We looked for the share of Sc replaced by Al at which ScIr (CsCl type) has a longitudinal speed of sound of 5.042 km/s, to within 0.040 km/s, using PBEsol in VASP. Runs were only possible at 0, 25, 50, 75 and 100 %.

We started at 75 %, which gave 5.375 km/s.

The value was above the target. Since the direction was not yet known, we tried 50 % next and got 5.178 km/s.

Drawing a straight line through the last two results put the target near 33 %. The closest setting we could use was 25 %. It gave 5.056 km/s.

With 5.056 km/s at 25 %, the 5.042 km/s target was reached in three runs.

The following table lists the runs in the order in which they were done.

| share replaced (%) | longitudinal speed of sound (km/s) |
|---|---|
| 75 | 5.375 |
| 50 | 5.178 |
| 25 | 5.056 |